The biaxial strain in the (11-20) plane giving a mean nearest-neighbour distance of 2.6431 Å ± 0.0010 Å for Hf2S (P6_3/mmc) is sought. Runs are made with PET-OMat-S in UPET. No settings other than -0.5, 0, +0.5 and +1 % can be run.

Starting at 0 %, a value of 2.6343 Å is found. The value so far is too low. Since stretching a crystal usually moves its atoms apart, the next setting was taken on the side this indicates: +0.5 %, which gave 2.6401 Å. The last step went the right way but not far enough, so +1 % is tried next. It gives 2.6458 Å. No available setting reaches 2.6431 Å within the tolerance. The target falls between the results at +0.5 % and +1 %, two neighbouring settings. Of these, +1 % is closer, with 2.6458 Å. A linear estimate between the two results places the target at about +0.76 %.